The search covers 15 crystals of the CdI2 type. Elastic constant C12 is calculated successively with PBEsol in VASP until a value within 5.0 GPa of 27.6 GPa is found.

Values of the mean nearest-neighbour distance, known from earlier calculations, are:

| candidate | mean nearest-neighbour distance (Å) |
|---|---|
| Al2Cu | 2.545 |
| SrGe2 | 2.755 |
| In2Cu | 2.691 |
| Al2Re | 2.632 |
| Ag2F | 2.451 |
| Nb2Si | 2.531 |
| CaGe2 | 2.688 |
| Nb2B | 2.243 |
| PtTe2 | 2.695 |
| BaGe2 | 2.819 |
| Nb2C | 2.180 |
| Co2Cu | 2.412 |
| NbTe2 | 2.782 |
| Ag2O | 2.294 |
| Ta2Nb | 2.822 |

For crystals of the CdI2 type, earlier results indicate that the elastic constant C12 is mostly lower where the mean nearest-neighbour distance is larger. Candidates are selected accordingly.

The first candidate is Nb2Si. Its elastic constant C12 is 110.9 GPa. The value is too high. BaGe2, whose mean nearest-neighbour distance is larger at 2.819 Å, is calculated next and gives 27.6 GPa. This crystal fits the search, which ends after two runs.